## Search for a target band gap among crystals that contain titanium

The aim was to find which of 12 crystals that contain titanium has a band gap of 2.593 eV, within 0.100 eV. Candidates were calculated one after another using vdW-DF-cx in SIESTA. For each candidate, the mean nearest-neighbour distance has been calculated previously. The values are collected below.

```
candidate   structure  mean nearest-neighbour distance (Å)
HfTi2CN2         P3m1                                2.161
BaSrHfTiO6       Pmmm                                2.161
Hf3TiSe8         C2/m                                2.587
TiIn        CsCl type                                2.909
TiSeS          P6_3mc                                2.465
TiBr2Cl2           P2                                2.338
TiBr3Cl            P2                                2.386
Ti3TaSi4           Pm                                2.484
Sr2TiSnO6      P4/mmm                                2.135
TiPbSO2        P4/mmm                                2.232
TiO2         P4_2/nmc                                1.898
TiCdCl2O2        Pmm2                                2.161
```

Among crystals that contain titanium, a larger mean nearest-neighbour distance mostly goes with a smaller band gap, according to earlier results. We use this to guide the search.

1. The first calculation, for TiIn, gave 0.000 eV.
2. The value was too low. The next candidate, TiBr2Cl2, has a smaller mean nearest-neighbour distance of 2.338 Å, and it gave 1.681 eV.
3. The last two results define a straight line that reaches the target at a mean nearest-neighbour distance of about 2.028 Å. The nearest remaining candidate, Sr2TiSnO6 with 2.135 Å, gave 2.568 eV.

It is therefore the crystal that was looked for. The search required three runs.